This search looks among 9 crystals that contain gallium for a formation energy of −0.810 eV/atom within 0.020 eV/atom. Candidates are taken one by one, and each is calculated with PET-MAD-S 1.6+D3(BJ) in UPET 0.3.1.

For each candidate, the volume per atom is available from earlier calculations:

| candidate | structure | volume per atom (Å³) |
|---|---|---|
| GaInAs2 | Amm2 | 25.13 |
| YGaIn2N4 | Cm | 15.00 |
| ScGaInN3 | Imm2 | 10.98 |
| AlGaInSb3 | P3m1 | 30.58 |
| Ga3SbAsP | Cm | 23.34 |
| Ga4SeS3 | P3m1 | 22.11 |
| GaSe | R3m | 24.39 |
| AlGa3Bi2As2 | Cm | 26.70 |
| GaIn2SbP2 | P3m1 | 26.25 |

We can use a trend from earlier results for crystals that contain gallium: those with a larger volume per atom mostly show a higher formation energy.

1. Starting with GaInAs2, we obtain −0.388 eV/atom.
2. Because the last result is too high, the next choice is YGaIn2N4, a crystal with a smaller volume per atom (15.00 Å³). It gives −0.622 eV/atom.
3. Since the result is above the target, the next candidate should have a smaller volume per atom. We choose ScGaInN3 (10.98 Å³), which gives −0.805 eV/atom.

This crystal meets the target within the tolerance, and no further candidates need to be checked.